We look for the biaxial strain in the (001) plane that brings the mean nearest-neighbour distance of AlGaInP3 (Imm2) to 2.422 Å, allowing a deviation of 0.001 Å. Each run uses PBEsol in VASP. Runs are possible at 0, +1, +2 and +3 % and at no other setting.

The search begins with a run at 0 %, which gives 2.397 Å.
It is known that stretching a crystal usually moves its atoms apart. Since the value so far is too low, this points the search toward +1 %, and that setting gives 2.406 Å.
From a straight line through the two latest points, the target should be near +2.8 %. At +3 %, the nearest possible setting, we get 2.422 Å.
No more runs are needed, since this result is within the tolerance of the target.

The table below lists every run described above, in the order in which it was made.

| strain (%) | mean nearest-neighbour distance (Å) |
|---|---|
| 0 | 2.397 |
| 1 | 2.406 |
| 3 | 2.422 |